Which of 11 crystals that contain phosphorus has a density of 3.87 g/cm³, within 0.10 g/cm³? The density is calculated with GFN1-xTB in tblite 0.8.0, one candidate at a time.

The candidates and their known mean atomic mass are as follows:

| candidate | mean atomic mass (u) |
|---|---|
| In8AsP7 (Fmm2) | 76 |
| In6SbAs3P2 (P3m1) | 91 |
| AlGa3In2P6 (Pm) | 54 |
| Al2Ga5As6P (R3m) | 63 |
| B8PN7 (P3m1) | 13 |
| AlGa4InAs2P4 (Cm) | 58 |
| In6As3P2N (P3m1) | 82 |
| Al4GaInP6 (P3m1) | 40 |
| Al2GaInP4 (P1) | 45 |
| Al2Ga2AsP3 (Pm) | 45 |
| AlB4P5 (Cm) | 23 |

Among crystals that contain phosphorus, a higher mean atomic mass mostly goes with a higher density, according to earlier results. The search uses this.

First comes AlGa4InAs2P4, which gives 4.19 g/cm³.

The value is too high, so AlGa3In2P6 is tried next for its lower mean atomic mass of 54 u. It gives 3.88 g/cm³.

Being close enough to 3.87 g/cm³, this crystal ends the search.